## Which of the crystals that contain ruthenium has the wanted mean nearest-neighbour distance

Here the candidates are 12 crystals that contain ruthenium, and the target is a mean nearest-neighbour distance of 2.351 Å within 0.010 Å. We compute it with PBE in CP2K 2026.2 for one crystal at a time.

Below is the mean atomic mass of each candidate, known before the search starts.

```
candidate      structure  mean atomic mass (u)
V2CoRuGe2         Pmn2_1                    68
RuSb4             P2_1/c                   118
NiCuRu              I4mm                    74
NiRu3Si8            Pmmm                    49
Ni2PdPtRu2Si3       Amm2                    78
Co3Ru2Si10          R-3m                    44
Co2PdRuSi8          Pmmm                    46
NiRu                R-3m                    80
TaAlCoRu            P4mm                    92
TaRuGe            P4/nmm                   118
La2Ru6SiGe3        P-6m2                    94
CoRu2Si6           P-3m1                    48
```

Among crystals that contain ruthenium, a higher mean atomic mass has so far mostly gone with a larger mean nearest-neighbour distance. This guides the choice of the next candidate. For TaAlCoRu, the first crystal we calculate, the mean nearest-neighbour distance is 2.614 Å. That is too high, so the next candidate has a lower mean atomic mass: Co2PdRuSi8, with 46 u. It gives 2.347 Å. That makes it the crystal we set out to find.